Which of these 9 crystals of space group P2_13 reaches a band gap of 2.59 eV, within 0.09 eV? We find out by running HSE06@PBE in GPAW on one candidate after another. Before these calculations, the crystal structures were relaxed with a different method, PBE. Here are the candidates with their known mean atomic mass:

<table>
<tr><th>candidate</th><th>mean atomic mass (u)</th></tr>
<tr><td>GaHO2</td><td>25.7</td></tr>
<tr><td>Na3SbSe3</td><td>61.1</td></tr>
<tr><td>HfSO</td><td>75.5</td></tr>
<tr><td>SiO2</td><td>20.0</td></tr>
<tr><td>Na3BiSe3</td><td>73.6</td></tr>
<tr><td>PtSiS</td><td>85.1</td></tr>
<tr><td>ZrSO</td><td>46.4</td></tr>
<tr><td>RuGe</td><td>86.8</td></tr>
<tr><td>ZrTeO</td><td>78.3</td></tr>
</table>

The choice is guided by earlier results for crystals of space group P2_13, in which those with a higher mean atomic mass mostly have a smaller band gap.

1. First up is RuGe, with a band gap of 0.37 eV.
2. Below the target, so we choose Na3SbSe3, whose mean atomic mass of 61.1 u is lower, and obtain 2.67 eV.

Close enough to 2.59 eV. This crystal is the one we were after.